The goal is to find the biaxial strain in the (0001) plane at which the in-plane stress for Co5Cu3 (P-6m2) comes to -5.142 GPa, within 0.900 GPa. I ran PBE calculations in GPAW at several settings. Only -2.4, -1.2, +1.2 and +2.4 % are available as settings for the runs, so intermediate values can't be checked directly.

The first setting tried is -2.4 %, which gives -10.838 GPa. The value so far is too low. Since more stretching needs more tensile stress, the next setting to try is +1.2 %, which gave 4.165 GPa. A straight-line fit to the last two runs points to about -1.0 %. The nearest setting is -1.2 %, with a result of -4.973 GPa. This one is inside the tolerance, which ends the search.